# A search for a given formation energy among crystals of space group Imm2 that contain phosphorus

Task: among 13 crystals of space group Imm2 that contain phosphorus, find one with a formation energy of -0.484 eV/atom, within 0.030 eV/atom. Each candidate is calculated separately with PBE in VASP 6.6.1.

Before starting, look at the volume per atom of the candidates, which earlier calculations provide:

```
candidate,volume per atom (Å³)
AlGaSbP3,24.0
Ga2InAs2P,24.5
VCrP2,12.8
In5AsP4,27.0
In3SbPN,25.3
AlGa4P5,20.9
HfVP2,15.8
In5SbP4,28.2
Al2GaP2N,17.2
Ga3In2As3P2,24.8
Ga5SbP4,22.4
AlGa2P3,20.9
Ta3AsP2,16.5
```

For crystals of space group Imm2 that contain phosphorus, the volume per atom and the formation energy mostly rise together in earlier results, with a larger volume per atom going with a higher formation energy. The choice below follows this. We start with AlGaSbP3. Its formation energy comes out as -0.097 eV/atom. With the value above the target, Al2GaP2N is chosen for its smaller volume per atom of 17.2 Å³. It yields -0.571 eV/atom. The result is too low, so the search moves to a larger volume per atom. For AlGa4P5, with 20.9 Å³, the value is -0.463 eV/atom. This crystal matches the target of -0.484 eV/atom within the tolerance, so it is the one we were looking for.